This search goes through 11 crystals that contain titanium one at a time, calculating the density of states near the Fermi level with LDA in Elk, until one reaches 1.17 states/eV per atom within 0.03 states/eV per atom. The geometries used here come from an earlier relaxation with r2SCAN.

Below, for each candidate, is its mean atomic mass, which is known beforehand.

| candidate | structure | mean atomic mass (u) |
|---|---|---|
| TiCo2Ir | P4/mmm | 89 |
| Ti4VN5 | R-3m | 31 |
| TiSb | rock salt | 85 |
| TiMoC | P3m1 | 52 |
| TiAl | P4/nmm | 37 |
| TiSi | P4/nmm | 38 |
| TiTaCu2 | P-6m2 | 89 |
| Ti2N | CdI2 type | 37 |
| TiAl2Ni | P4/mmm | 40 |
| TiTaC | P3m1 | 80 |
| Li5TiAs2N | P4/mmm | 27 |

Previous results suggest that, for crystals that contain titanium, the density of states near the Fermi level is mostly higher where the mean atomic mass is higher. Candidates are picked with this in mind.

A first run on TiAl2Ni returns a density of states near the Fermi level of 0.51 states/eV per atom. The value falls short, so we pick TiCo2Ir, with a higher mean atomic mass of 89 u. Result: 1.15 states/eV per atom. This crystal is the one sought, and the search ends.